This work finds, by PBE calculations with GPAW, the biaxial strain in the (0001) plane for which the strain normal to the plane of AlInAs2 (R3m) equals 0.6 % to within 0.1 %. Runs are available at -2.4, -1.2, +1.2 and +2.4 % and at no intermediate values.

We start at +2.4 % and obtain -1.2 %.

At this stage the result is too low. It is known that a crystal that is stretched in a plane usually gets thinner across it. The search therefore moves to -1.2 %, which yields 0.6 %.

Since this matches the target of 0.6 % within the tolerance, no further runs are needed.